The goal is to find the biaxial strain in the (10-10) plane that brings the volume per atom of AlGa5InSb7 (R3m) to 32.04 Å³, with a tolerance of 0.05 Å³. Each run is a PBE calculation in SIESTA. The available runs cover 0, +0.8, +1.6 and +2.4 %, and no other settings.

The calculation at 0 % comes out at 31.32 Å³. At this point the result is too low, and stretching a crystal usually gives it more volume. The search therefore continues with +1.6 %, which yields 32.02 Å³. This is within the tolerance, so the search ends here.